Using WC in FLEUR MaX-R8.1, candidates from 9 crystals of two elements are calculated one after another to find an effective hole mass of 1.0 mₑ, within 0.1 mₑ. The crystal structures had been relaxed with PBEsol before these calculations.

Each candidate's band gap, known from earlier calculations, appears in the following table.

| candidate | band gap (eV) |
|---|---|
| IrF3 (R-3c) | 1.111 |
| BN (wurtzite) | 5.013 |
| BAs (zinc blende) | 1.095 |
| B6Sb (R-3m) | 2.019 |
| GaAs (zinc blende) | 0.353 |
| TlBr (CsCl type) | 1.567 |
| CsAu (CsCl type) | 0.828 |
| KBr (CsCl type) | 3.979 |
| MgS (wurtzite) | 3.303 |

For crystals of two elements, earlier results point to a link: a larger band gap usually comes with a larger effective hole mass. The search uses this as a guide.

1. First in line is CsAu, whose effective hole mass is 0.1 mₑ.
2. The value lies below the target, so the search turns to a larger band gap and takes KBr, at 3.979 eV. This gives 1.0 mₑ.

With this result, the crystal sought has been found.